# Finding the biaxial strain in the (0001) plane that gives SiC (P6_3mc) a chosen band gap

The question is which biaxial strain in the (0001) plane brings the band gap of SiC (P6_3mc) to 2.054 eV, within 0.010 eV. Runs with PBEsol in Quantum ESPRESSO 7.5 are used to find it. The search is restricted to -2.4, -1.6, -0.8 and 0 %, since runs are possible at these settings alone.

A first calculation is made at -1.6 %. It yields 1.984 eV. The first value falls below the target. A second run at -0.8 % is needed to find the direction, and it gives 2.056 eV. This value is within the tolerance. The search ends after two runs.